Which biaxial strain in the (001) plane gives Si5GeN8 (Pm) a band gap of 4.00 eV, within 0.01 eV? To find out, we calculate the band gap with GFN1-xTB in tblite 0.8.0 at several settings. Only the settings -1.5, -0.75, 0, +0.75 and +1.5 % are open to calculation, and no values in between can be tried.

The first run, at 0 %, gives 3.91 eV. We are below the target, and one run cannot show the way. A second run, at +0.75 %, gives 3.84 eV. The last two points, joined by a straight line, reach the target at about -0.96 %. At -0.75 %, the nearest setting, the result is 3.97 eV. Since we are closer but not yet there, the next run goes further, to -1.5 %. It gives 4.00 eV. This is within the tolerance, and the search ends here after four runs.